## Finding the share of Ge replaced by Si that gives Ge (diamond) a chosen mean nearest-neighbour distance

The question here is at which share of Ge replaced by Si the mean nearest-neighbour distance of Ge (diamond) comes to 2.422 Å, to within 0.004 Å. Calculations with PBE in VASP 6.6.1 are used to find it. We are restricted here to a fixed set of settings, namely 0, 37.5, 50, 75 and 100 %.

A first run at 75 % gives a value of 2.385 Å. That lies below the target. To see which direction helps, we add a run at 50 %, and obtain 2.423 Å.

Since this falls within the tolerance, the search ends after two runs. Between the runs, a value of exactly 2.422 Å would be expected at roughly 50.7 %.